Screening crystals of four elements for a target band gap

Question: which of 12 crystals of four elements has a band gap of 0.29 eV, within 0.07 eV? The band gap is calculated for one candidate at a time with TPSS in VASP 6.6.1. All structures had been relaxed with HSE06 prior to the calculations.

Known in advance for all candidates: the mean atomic mass.

```
candidate,structure,mean atomic mass (u)
HfCdCu2S4,I-42m,68.3
CuSeCN,R3m,42.1
Al3AgAs2Te2,P-4m2,74.2
Mg2AlAgS4,Aem2,39.0
ZnHg2PbTe4,R3m,148.0
MgSiSbAs,P-4,62.3
AlBPN,P3m1,20.7
ZnHg2PbS4,R3m,100.2
AlGaCu2O4,P2/m,36.0
Al3AgP2Te2,P-4m2,63.2
Pb4TeSeS2,P2/m,137.4
Mg2AlAgS4,I-4,39.0
```

Among crystals of four elements, those with a higher mean atomic mass have mostly had a smaller band gap in earlier results. The choice follows this trend.

First candidate: CuSeCN, with a band gap of 2.03 eV.

A higher mean atomic mass should lower the result. Candidate ZnHg2PbTe4 (148.0 u) gives 0.33 eV.

That matches the target within tolerance. The search ends with this crystal.